Among 13 crystals that contain carbon, the task is to find one with a density of 11.799 g/cm³, within 0.200 g/cm³. The density is calculated with PBEsol in VASP 6.6.1, one candidate at a time. The following table gives the mean atomic mass of every candidate. These values are known beforehand.

| candidate | mean atomic mass (u) |
|---|---|
| SrYIr4C4 (F222) | 99 |
| V2WMo2C5 (R-3m) | 54 |
| Zr2InC (P6_3/mmc) | 77 |
| Ge4C (I-4m2) | 61 |
| TiTa2SiC2 (I4mm) | 77 |
| Hf2Ti2CN (I-4m2) | 80 |
| Nb2C (P-31m) | 66 |
| Ti3V3Al2C4 (P3m1) | 33 |
| Li4P3C2N (Amm2) | 16 |
| Ti4Al2CN (P-3m1) | 34 |
| SiSn2C5 (P3m1) | 41 |
| Ge3Sn5C2 (I-4m2) | 84 |
| TaNb3C4 (Pm-3m) | 63 |

Since earlier results for crystals that contain carbon mostly pair a higher mean atomic mass with a higher density, the mean atomic mass of each candidate serves as a guide to its density.

First, Li4P3C2N is calculated, giving 1.305 g/cm³. That is too low. A candidate with a higher mean atomic mass is needed, so SrYIr4C4 (99 u) comes next and gives 11.723 g/cm³. This meets the target: SrYIr4C4 gives 11.723 g/cm³. In total, two runs were needed.